## Selection among crystals of three elements by refractive index

Calculations with PBE in Quantum ESPRESSO are used to find, among 10 crystals of three elements, one with a refractive index of 3.23 within 0.03. Each calculation treats a single candidate. The following table lists the candidates together with their band gap, taken from earlier calculations.

```
candidate  structure  band gap (eV)
Rb3BrCl2       P-3m1           4.45
Rb2TeBr6       Fm-3m           2.05
Zn2CdS3       Cmc2_1           1.65
Cs4I3Br        Im-3m           3.75
MgZnS2         P-4m2           2.56
ZnSiP2         I-42d           1.36
LiNO3           R-3c           3.00
Mg4ZrN4        P-43m           2.45
CsInI2         P-3m1           2.35
CaCrO4      I4_1/amd           2.28
```

The selection relies on a trend found earlier for crystals of three elements: a larger band gap mostly accompanies a lower refractive index.

The search begins with Rb2TeBr6. Its refractive index is 1.93. Being below the target, the result points to a crystal with a smaller band gap. For ZnSiP2, with 1.36 eV, the calculation gives 3.25. With this result the search among the crystals is complete, after two runs.